The bulk modulus of Au (fcc) depends on the share of Au replaced by Ag. The aim is a value of 112.7 GPa, within 2.0 GPa. The runs use PET-OMAD-S in UPET. Calculations are available only at 0, 25, 50, 75 and 100 %.

The search starts at 0 %. The result is 160.8 GPa. The first run used an extreme setting. Its value was too high. Only settings on one side remain. The next run uses 25 %. It gives 145.2 GPa. The last two runs define a straight line. It meets the target at about 77 %. The next run is at 75 %, the nearest available setting, and gives 122.8 GPa. A linear estimate gives about 98 %. The run is made at 100 %, as close as the settings allow. The result is 112.5 GPa. The result matches the target of 112.7 GPa within the tolerance. No further run is needed.